### Screening of crystals that contain aluminium by elastic constant C11

This entry records a search among 10 crystals that contain aluminium for one with an elastic constant C11 of 121.3 GPa, to within 7.0 GPa. Candidates are calculated one after another using PBE in the unnamed plane-wave code.

The mean nearest-neighbour distance of each candidate is known from earlier calculations and is listed below.

```
candidate     structure  mean nearest-neighbour distance (Å)
MgHfAl2O6        P4/mmm                               1.9665
TiAlNi2         Heusler                               2.5540
AlGaInAs3          P3m1                               2.5120
ScAl2InN4          P3m1                               1.9733
HfAl3            I4/mmm                               2.8260
Al3GaSe6             R3                               2.5482
AlSb        zinc blende                               2.6955
Al3NiPt            P3m1                               2.4896
AlInCu2O4         P-3m1                               1.9163
AlGaIn2Sb4         P3m1                               2.7562
```

Earlier results for crystals that contain aluminium show that those with a larger mean nearest-neighbour distance mostly have a lower elastic constant C11. This trend guides the choice of candidates here. The search began with AlSb. Its elastic constant C11 came out as 76.5 GPa. As the value is too low, the search moved to a smaller mean nearest-neighbour distance, choosing Al3GaSe6 (2.5482 Å). The calculation gave 123.9 GPa. The result matches the target of 121.3 GPa, so this is the crystal that was looked for. The search took two runs.